Which of 10 crystals that contain scandium has an effective hole mass of 0.953 mₑ, within 0.020 mₑ? Candidates are calculated one at a time with PBEsol in FLEUR MaX-R8.1. The structures were relaxed beforehand with PBE.

Earlier calculations give the band gap of each candidate:

| candidate | structure | band gap (eV) |
|---|---|---|
| ScNbO4 | P-4m2 | 1.862 |
| Sc2Ga2InN5 | R-3m | 0.905 |
| YSc2InN4 | P2/m | 0.741 |
| ScInN2 | R3m | 1.159 |
| Sc4Al3N7 | C2/m | 0.567 |
| LaScAl2O6 | R32 | 3.740 |
| ScInO3 | R-3c | 1.820 |
| Sc6AlInN8 | Pmmm | 0.463 |
| Sc4In3N7 | C2/m | 1.368 |
| Sc2O3 | P-3m1 | 3.362 |

The choice is guided by earlier results for crystals that contain scandium: a larger band gap there mostly comes with a larger effective hole mass.

The first candidate is ScNbO4, with an effective hole mass of 1.404 mₑ. Since the value is too high, the next candidate is Sc6AlInN8, whose band gap is smaller (0.463 eV). Result: 0.359 mₑ. From a straight line through the last two runs, the target lies near a band gap of 1.258 eV. ScInN2 (1.159 eV) is nearest among the rest and gives 0.940 mₑ. This crystal is the match, found after three runs.